For Ca4ZnO5 (I4/mmm), I searched for the strain along [001] under uniaxial stress that gives a density of 3.902 g/cm³, within 0.007 g/cm³. The runs used PET-MAD-S 1.6+D3(BJ) in UPET. Any run would have to use one of -3, -1.5, 0, +1.5 and +3 %.

Starting at 0 %, I got 3.950 g/cm³. Right now the value is too high. Since stretching a crystal usually lowers its density, I moved to +3 %. The value there is 3.882 g/cm³.

Drawing a straight line through the last two points puts the target near +2.1 %. The nearest setting I can use is +1.5 %. It gives 3.917 g/cm³. Between the neighbouring settings +1.5 % and +3 %, the result passes through 3.902 g/cm³. Neither of them lands within the tolerance, though. +1.5 % comes closest, with 3.917 g/cm³. If the result changed linearly between them, the target would sit at roughly +2.1 %.